Using r2SCAN in VASP, we calculate the effective electron mass of 11 crystals that contain antimony one at a time until one comes to 0.35 mₑ, within 0.01 mₑ. All structures used here had first been relaxed with PBEsol.

The following table summarises what earlier calculations tell us about the minimum direct gap of each candidate.

| candidate | minimum direct gap (eV) |
|---|---|
| SrCaSb4O12 (P-31m) | 3.66 |
| Al4SbAs2P (Pmm2) | 1.07 |
| InSbTe2Se (Cm) | 0.56 |
| Sb6C5O5 (Cm) | 0.46 |
| Al5Sb3AsP (R3m) | 0.74 |
| NaSrSb (P-62m) | 1.42 |
| AlInSbP (P3m1) | 0.45 |
| NaSbO3 (P4/mbm) | 2.04 |
| In3SbP2 (Imm2) | 0.39 |
| Cs3Sb2Cl9 (P321) | 2.54 |
| Al4GaSb5 (Cm) | 1.60 |

For crystals that contain antimony, earlier results suggest that the effective electron mass is mostly larger where the minimum direct gap is larger. We let this guide the search.

We start with InSbTe2Se, which gives 0.22 mₑ.

The value is too low. Al4SbAs2P has a larger minimum direct gap, namely 1.07 eV, so it comes next, giving 0.29 mₑ.

Since this falls short, the next candidate should have a larger minimum direct gap. We take NaSrSb, with 1.42 eV, and get 0.26 mₑ.

The result for NaSrSb moved away from the target, against the rule of thumb, so the minimum direct gap is not all that counts. We carry on with the search. To bring the result up, we choose NaSbO3, whose minimum direct gap is larger at 2.04 eV. The calculation gives 0.35 mₑ.

At 0.35 mₑ, the value for NaSbO3 meets the target of 0.35 mₑ, and we stop after four runs.